# Finding the strain along [110] under uniaxial stress that gives BaSr2Ti3O9 (P4/mmm) a chosen volume per atom

What strain along [110] under uniaxial stress gives BaSr2Ti3O9 (P4/mmm) a volume per atom of 12.241 Å³, within 0.010 Å³? Rigid-ion Morse calculations in LAMMPS provide the answer. Calculations are available only at -1.5, 0, +1.5 and +3 %.

The first result, at +1.5 %, is 12.420 Å³. 0 % comes next and gives 12.325 Å³. It was chosen because the value so far is too high and stretching a crystal usually gives it more volume. A linear estimate from the last two runs puts the target near -1.3 %. The closest available setting is -1.5 %, which gives 12.237 Å³. This is within the tolerance, so the search ends after three runs.